## A search of crystals that contain phosphorus for a given density

Calculations with PBE in SIESTA are used to search 11 crystals that contain phosphorus for one with a density of 4.277 g/cm³, within 0.100 g/cm³. Only one candidate is calculated at a time. For all candidates, the mean atomic mass is known in advance. The values are as follows.

```
candidate,structure,mean atomic mass (u)
Ga3SbAsP,Cm,73
HfGaP2F,P-6m2,66
CuPd5As2P2,Fmm2,81
CaMn2AsP,P3m1,51
Cu2P2O7,C2/m,27
Al6Sb3AsP2,Pmm2,55
Ga5Sb2As2P,R3m,77
Al8AsP7,Cm,32
Nb4BPTe2,P-3m1,84
SrPbP,P-6m2,109
GaInP2,Aem2,62
```

Earlier results for crystals that contain phosphorus show that those with a higher mean atomic mass mostly have a higher density. This is used to guide the choice of the next candidate.

The first candidate is HfGaP2F, and its density is found to be 5.587 g/cm³.

Since the result exceeds the target, the next candidate should have a lower mean atomic mass. CaMn2AsP is chosen (51 u), and 4.313 g/cm³ is obtained.

Since the target of 4.277 g/cm³ is met within the tolerance, this crystal is taken as the answer.